# Setting the band gap of SnSiO4 (Cmmm) by adjusting the biaxial strain in the (001) plane

The band gap of SnSiO4 (Cmmm) depends on the biaxial strain in the (001) plane, and the task is to find the setting at which it equals 1.93 eV within 0.03 eV. All calculations use PBEsol+D3(BJ) in GPAW. Structural relaxation had been carried out with PBEsol before the properties were calculated. Runs can be carried out only at -2, -1, 0, +1 and +2 %, so the answer has to be found among these settings.

The first calculation, at 0 %, gives 2.10 eV. This is too high, and a single run does not show which way the setting should move, so a second run is made at -1 %. It gives 2.27 eV.

The last two runs define a straight line that crosses the target at about +1.0 %. Of the available settings, +1 % is closest, and it yields 1.94 eV. This is within the tolerance, and the search ends here after three runs.

The table below lists all of the runs described above, in the order in which they were carried out.

```
strain (%)	band gap (eV)
0	2.10
-1	2.27
1	1.94
```